### The pressure needed for a chosen lattice parameter a in Ba2MgB6O12 (R-3)

Target: a lattice parameter a of 7.0604 Å for Ba2MgB6O12 (R-3), with a tolerance of 0.0050 Å. We vary the pressure and calculate each case with PBE in VASP. The settings we can actually compute are 0, 1.5, 3 and 4.5 GPa, and no others.

At 1.5 GPa the result is 7.1150 Å.

The current value is too high, and pressure usually shortens the lattice parameters. So the next run uses 3 GPa. The result is 7.0814 Å.

From the last two runs, a straight line gives about 3.9 GPa. Closest available is 4.5 GPa, which gives 7.0610 Å.

The result matches 7.0604 Å within the tolerance, which ends the search after three runs.

All the runs so far appear below, from first to last.

```
pressure (GPa)   a (Å)
1.5             7.1150
3               7.0814
4.5             7.0610
```